The question was at which strain along [001] under uniaxial stress the maximum zone-centre phonon frequency without LO shift of ScN (rock salt) would reach 372.7 cm⁻¹, within 0.5 cm⁻¹. Calculations with PET-MAD-S 1.6 in UPET 0.3.1 were used to answer it. Calculations could be performed at 0, +0.5, +1 and +1.5 %, and at these settings alone.

Starting at 0 %, the calculation gave 363.1 cm⁻¹.

The opening run sat at the limit of the available settings and fell short of the target. With every remaining setting lying on one side, +0.5 % followed and gave 367.9 cm⁻¹.

A straight line through the two most recent runs met the target at roughly +1.00 %. Since +1 % was the nearest available setting, it was taken next. It gave 370.6 cm⁻¹.

The last two runs, joined by a straight line, pointed to about +1.39 %. The next run was therefore made at +1.5 %, the nearest setting available, and gave 373.0 cm⁻¹.

The run at +1.5 %, with 373.0 cm⁻¹, met the target. In all, four runs had been made.